Search for the biaxial strain in the (100) plane at which Ga5In2As7 (Cm) reaches a given strain normal to the plane

For Ga5In2As7 (Cm), the biaxial strain in the (100) plane is varied until the strain normal to the plane comes to −0.73 % within 0.10 %. Runs use UPET 0.3.1 with PET-MAD-S 1.6. Each run must use one of the following settings: -2.4, -1.2, +1.2 and +2.4 %.

A first run at −1.2 % yields 0.72 %.

With the value too high, the search moves toward +2.4 % because a crystal that is stretched in a plane usually gets thinner across it. That run gives −1.42 %.

Drawing a straight line through the last two runs puts the target at about +1.2 %. The run at +1.2 %, nearest to it, gives −0.74 %.

This is within the tolerance, so the search ends.